Target: an electron affinity of 4.30 eV for LiInSe2 (Pna2_1), within 0.02 eV. Setting varied: thickness of a film with (010) faces. Method: PBE in GPAW. Values are available at 4.3, 8.6, 12.8 and 17.1 Å. Other settings have no entries.

The first run, at 8.6 Å, gives 4.17 eV. Too low. A single run gives no direction, so we try 4.3 Å. The result is 3.95 eV. This moved away from the target. So we go the other way, to 17.1 Å. The result is 4.30 eV. This matches the target of 4.30 eV within the tolerance. The search stops after three runs.

All runs from this search are listed below in the order they were made.

| thickness (Å) | electron affinity (eV) |
|---|---|
| 8.6 | 4.17 |
| 4.3 | 3.95 |
| 17.1 | 4.30 |